Finding the biaxial strain in its plane at which Sb2S3 (single layer) reaches a target band gap

Calculations with PBEsol in FLEUR MaX-R8.1 determine at which biaxial strain in its plane the band gap of Sb2S3 (single layer) reaches 1.20 eV within 0.01 eV. The structures had been relaxed with PBE before these calculations. Calculations are available only at 0, +0.8, +1.6 and +2.4 %.

Starting at +2.4 %, the result is 1.07 eV.

The value from the first run, made at an extreme setting, is below the target. The search therefore moves to the settings on one side, starting with +0.8 %, which gives 1.16 eV.

A linear estimate from the last two runs puts the target at about +0.09 %. The nearest setting available is 0 %, which gives 1.20 eV.

The target is met at 0 %, with 1.20 eV, after three runs.

Below, each run is listed in the order in which it was carried out.

| strain (%) | band gap (eV) |
|---|---|
| 2.4 | 1.07 |
| 0.8 | 1.16 |
| 0 | 1.20 |